This search goes through 12 crystals of space group P-43m to find one whose volume per atom is 39.646 Å³, within 0.700 Å³. Candidates are run one at a time with PET-MAD-S 1.6 in UPET. Each candidate's mean atomic mass is known in advance. The values are:

| candidate | mean atomic mass (u) |
|---|---|
| GaIn3P4 | 67.26 |
| Mg4Cl5F3 | 27.62 |
| Al4SbAs3 | 56.81 |
| Ga4Bi3Sb | 128.45 |
| Al4PN3 | 22.62 |
| GaAl3As4 | 56.29 |
| Y4Sb2Te3 | 109.10 |
| NaLuRhSb | 105.66 |
| Si5Ge3 | 44.79 |
| Na5Ag3Se4 | 62.87 |
| B4As3N | 35.25 |
| Mg4Cu3AuSn4 | 79.97 |

To choose the next candidate, the workflow relies on earlier results for crystals of space group P-43m: in these, a higher mean atomic mass mostly comes with a larger volume per atom.

For the first candidate, Mg4Cu3AuSn4, the calculation gives 20.357 Å³.

Too low, so we choose a higher mean atomic mass. The next candidate is Y4Sb2Te3 (109.10 u), which gives 40.123 Å³.

This crystal therefore meets the target of 39.646 Å³, and the search is complete after two runs.